## A target heat capacity at 300 K among crystals of the CsCl type

Which of 11 crystals of the CsCl type has a heat capacity at 300 K of 24.8 J/(K·mol of atoms), within 0.2 J/(K·mol of atoms)? The heat capacity at 300 K is calculated for one candidate at a time, with LDA in VASP 6.6.1. For each candidate, the mean nearest-neighbour distance was calculated earlier. These values appear below.

```
candidate  mean nearest-neighbour distance (Å)
VCr                                     2.4689
AlRh                                    2.5579
AlCo                                    2.4237
AlIr                                    2.5789
BePd                                    2.4054
MgHg                                    2.9398
SrHg                                    3.3433
MgTl                                    3.0939
CaPd                                    2.9608
MgPd                                    2.6910
YRh                                     2.9040
```

For crystals of the CsCl type, earlier results link a larger mean nearest-neighbour distance with a higher heat capacity at 300 K in most cases. The choice of the next candidate followed this rule. SrHg is calculated first. Its heat capacity at 300 K comes out as 25.9 J/(K·mol of atoms). This lies above the target. A smaller mean nearest-neighbour distance is needed. MgTl has 3.0939 Å and gives 25.9 J/(K·mol of atoms). The value is too high. The search moves to a smaller mean nearest-neighbour distance. YRh, with 2.9040 Å, gives 24.7 J/(K·mol of atoms). The crystal meets the condition. The search took three runs.